The task is to find the biaxial strain in the (0001) plane at which the density of states near the Fermi level of PtSiSnC (P3m1) reaches 0.42 states/eV per atom, to within 0.01 states/eV per atom. Calculations with optB88-vdW in SIESTA are used to answer it. Calculations can only be run at the following settings: -0.75, 0, +0.75 and +1.5 %.

The initial run was made at 0 % and gave 0.33 states/eV per atom. The value is below the target. With only one point the direction is unknown, so we tried -0.75 %, which gives 0.30 states/eV per atom.

That moved away from the target, so we went the other way, to +0.75 %, which gives 0.38 states/eV per atom. On a linear estimate the target lies at roughly +1.50 %, so the next run was at +1.5 %. It gives 0.42 states/eV per atom. The value falls within tolerance, which concludes the search after four runs.

The table below lists each run in turn, from first to last.

| strain (%) | DOS within 0.2 eV of the Fermi level (states/eV per atom) |
|---|---|
| 0 | 0.33 |
| -0.75 | 0.30 |
| 0.75 | 0.38 |
| 1.5 | 0.42 |